To find which of 13 films that contain lithium reaches a band gap of 2.072 eV (within 0.100 eV), I ran PBEsol in GPAW 26.7.0 on one candidate after another.

I collected the mean nearest-neighbour distance of the candidates from earlier calculations in this table:

```
candidate         crystal structure                     film  mean nearest-neighbour distance (Å)
LiSc2Pt(110)                Heusler                    6.9 Å                               2.7706
Li2CdGe(110)                Heusler                    4.5 Å                               2.7868
RbLiS(100)                   P4/nmm                   13.1 Å                               2.7042
KLiZnS2(100)                  I-4m2                    5.9 Å                               2.4416
LiGa3(111)               Cu3Au type                    9.3 Å                               2.8035
LiMgSn(110)            half-Heusler                    6.7 Å                               2.7237
Li4Zn3Ga(111)                     –  14 Å, Ga at the surface                               2.5796
Li3Cd(110)                    Fm-3m                   13.9 Å                               2.7952
Li3ICl2(100)                 I4/mmm                    7.8 Å                               2.4876
CaLiGaAs2(11-20)               P3m1                    8.3 Å                               2.5377
LiC(010)                       Immm                    9.6 Å                               1.7084
Li2ZnGe(110)                  F-43m                    6.5 Å                               2.5699
NaLiGa2Te4(100)                 I-4                   13.5 Å                               2.6542
```

Earlier results for films that contain lithium suggest that the band gap is mostly smaller when the mean nearest-neighbour distance is larger. That guided my choice.

The first candidate is CaLiGaAs2(11-20), and its band gap comes out as 0.641 eV. That is too low. The next candidate has a smaller mean nearest-neighbour distance. It is KLiZnS2(100), at 2.4416 Å, and it gives 1.379 eV. The value is too low, so LiC(010) is tried next for its smaller mean nearest-neighbour distance of 1.7084 Å. It gives 2.822 eV. Short answer: I didn't find one. Based on the results so far and the rule behind the search, the crystal should have a mean nearest-neighbour distance between 1.7084 Å and 2.4416 Å, and I have no untried candidate in that range. For reference, the closest was KLiZnS2(100) with 1.379 eV.